Finding the biaxial strain in the (001) plane at which TiAlCoPt (Pmmm) reaches a given volume per atom

At which biaxial strain in the (001) plane does TiAlCoPt (Pmmm) have a volume per atom of 13.78 Å³, within 0.02 Å³? The calculations below, done with PBE in GPAW, answer this. The setup allows runs at -2.4, -1.6, -0.8 and 0 % and at no other settings.

Starting at 0 % gives 14.13 Å³. The value so far is too high. Since stretching a crystal usually gives it more volume, the next run was −0.8 %, which gave 14.01 Å³. Drawing a straight line through the last two results puts the target near −2.33 %. I ran the nearest setting, −2.4 %, and got 13.77 Å³. This meets the target of 13.78 Å³ within the tolerance, and the search stops after three runs.